For Pb5SeS4 (C2/m), we look for the biaxial strain in the (001) plane that brings the volume per atom to 28.63 Å³, allowing a tolerance of 0.08 Å³. Each run is a PBE calculation in GPAW. Only the following settings can be computed: -1.5, 0, +1.5 and +3 %.

Our starting point is 0 %. There the result is 27.56 Å³. The result is too low. Physics helps with the next choice here: stretching a crystal usually gives it more volume. Following this, we move to +1.5 %, which gives 28.10 Å³.

A linear estimate from the last two runs points to about +3.0 %. The nearest setting we can use is +3 %, and it gives 28.64 Å³. The result is within the tolerance of the target value, so no further runs are needed. In total the search took three runs.